### Choosing one of the crystals of space group Pm that contain selenium by its formation energy

My aim was to find a crystal among 9 crystals of space group Pm that contain selenium with a formation energy of -0.5307 eV/atom, allowing a deviation of 0.0600 eV/atom. Each candidate was calculated separately with SevenNet-l3i5 in SevenNet. Earlier calculations give the volume per atom for every candidate. I list them below.

```
candidate     volume per atom (Å³)
Zn3PbTe2Se2                 29.569
Zn7HgSe8                    24.557
Mg3PbTe2Se2                 33.818
BaMgSeO                     24.158
Zn7HgSe4S4                  22.765
Sr2TeSeO6                   16.595
Cd3HgSeS3                   27.354
Cd4Ni2Te3Se3                28.020
Zn4TeSeS2                   23.390
```

Among crystals of space group Pm that contain selenium, a larger volume per atom mostly goes with a higher formation energy, according to earlier results. This helped me decide which candidate to try. My first calculation was for Sr2TeSeO6, with a result of -1.9194 eV/atom. Because the result was too low, I looked for a larger volume per atom and chose Cd3HgSeS3 at 27.354 Å³. I got -0.5170 eV/atom. This crystal matches the target of -0.5307 eV/atom within the tolerance, which ended my search.